**Si3Ge (P3m1): control of the in-plane stress by variation of the biaxial strain in the (0001) plane**

The biaxial strain in the (0001) plane at which the in-plane stress of Si3Ge (P3m1) reaches 1.826 GPa, within 0.300 GPa, is determined from calculations with Tersoff in LAMMPS 22 Jul 2025. Only the settings -1.6, -0.8, +0.8 and +1.6 % could be sampled in the runs.

The first calculation, at -0.8 %, gives -1.698 GPa. Because more stretching needs more tensile stress, and the current value is too low, the search was moved to +0.8 %. There, 1.625 GPa was obtained. This is within the tolerance of the target, 1.826 GPa, and the search was ended after two runs.